# Adjusting the strain along [0001] under uniaxial stress to reach a required density of In2Fe4Co (R-3m)

The question is at which strain along [0001] under uniaxial stress the density of In2Fe4Co (R-3m) reaches 9.109 g/cm³, within 0.007 g/cm³. This is answered by calculations with PBEsol in VASP. Runs can only be performed at the following settings: -1.5, -0.75, 0, +0.75 and +1.5 %.

At 0 %, a value of 9.088 g/cm³ is obtained.

The value so far is too low. Since stretching a crystal usually lowers its density, the next run uses -0.75 %, which gives 9.121 g/cm³.

No available setting reaches the target of 9.109 g/cm³ within tolerance. It is bracketed by the neighbouring settings -0.75 % and 0 %, of which -0.75 % is closer, with 9.121 g/cm³. From a straight line between the two results, the target would be met at about -0.48 %.